The question is which biaxial strain in the (001) plane gives Fe2Co2NiPd3 (P2/m) a density of 9.77 g/cm³, within 0.02 g/cm³. It was answered by calculations with PET-OMat-S in UPET. Bear in mind that we can only look at -1.6, -0.8, 0, +0.8 and +1.6 %, since those are the settings for which runs can be done here.

Starting from 0 %, the first result is 9.72 g/cm³. The value so far is too low. Since stretching a crystal usually lowers its density, the next setting to try is -0.8 %, which gives 9.84 g/cm³. Neither -0.8 % nor 0 % gives a result within the tolerance, although these two neighbours enclose the target of 9.77 g/cm³. A straight line between their results reaches the target near -0.33 %. The best available setting is 0 %, which gives 9.72 g/cm³.